### Finding the strain along [001] under uniaxial stress that gives NbVO4 (I4_1md) the wanted maximum atomic spin moment

At what strain along [001] under uniaxial stress does NbVO4 (I4_1md) reach a maximum atomic spin moment of 1.53 μB, within 0.01 μB? To find out, I run calculations with PBEsol in VASP 6.6.1. The setup allows runs at -4.5, -3, -1.5 and 0 %, with no settings in between or beyond these.

The run at 0 % comes out at 1.61 μB. The starting point was the extreme setting, and the value it produced was too high. Because no setting lies further out, the remaining candidates are all on one side. Running -1.5 % gives 1.59 μB. Closer, but not there yet. I continue to -3 % and get 1.53 μB. That is close enough to the target of 1.53 μB, and the search stops after three runs.